The aim was to find the biaxial strain in the (100) plane at which the density of HfTi2NiSi4 (Pm) reached 6.065 g/cm³, within 0.008 g/cm³. Calculations with PET-OMat-S in UPET were used. Runs were possible only at -0.75, 0, +0.75 and +1.5 %.

Run 1 was made at +0.75 % and gave 5.962 g/cm³.

The last value came out too low. As stretching a crystal usually lowers its density, the appropriate side was clear, and -0.75 % produced 6.065 g/cm³.

As this lay within the tolerance, the search stopped here, having used two runs.